Finding the biaxial strain in the (001) plane that gives Cs4SnS4 (P-43m) the right minimum direct gap

Calculations with PBEsol in SIESTA are used to track down the biaxial strain in the (001) plane at which the minimum direct gap of Cs4SnS4 (P-43m) comes to 2.119 eV, allowing a margin of 0.007 eV. Runs are available at 0, +1.2, +2.4 and +3.6 % and at no other settings.

At 0 %, the opening run comes out at 2.182 eV. The search began at the edge of the range, where the result turned out too high. That narrowed the options to settings on one side only, and the following run, with +2.4 %, gives 2.104 eV. The runs at 0 % and +2.4 % fall on either side of the target, so the next one goes to +1.2 %, between them, giving 2.141 eV. Settings +1.2 % and +2.4 % sit next to each other in the available range, and the target of 2.119 eV falls between their results. Neither is close enough to count, however. The best that can be offered is +2.4 %, which gives 2.104 eV, together with a linear estimate of about +1.9 % for where the target would be reached.